We ask at which share of La replaced by Y the lattice parameter a of LaSe (rock salt) reaches 4.226 Å, within 0.008 Å, and answer this with PET-OMAD-S calculations in UPET. It should be kept in mind that the calculations were restricted to 0, 33.3, 66.7 and 100 %.

A first calculation at 66.7 % gives a value of 4.175 Å.

As the result is too low and the direction of change is not yet known, a second calculation at 0 % follows, giving 4.244 Å.

With the target between the values at 0 % and 66.7 %, a run at the intermediate setting 33.3 % follows. It yields 4.224 Å.

This meets the target of 4.226 Å within the tolerance, which concludes the search after three runs.

The following table summarizes each of the runs described above, in order of execution.

| share replaced (%) | a (Å) |
|---|---|
| 66.7 | 4.175 |
| 0 | 4.244 |
| 33.3 | 4.224 |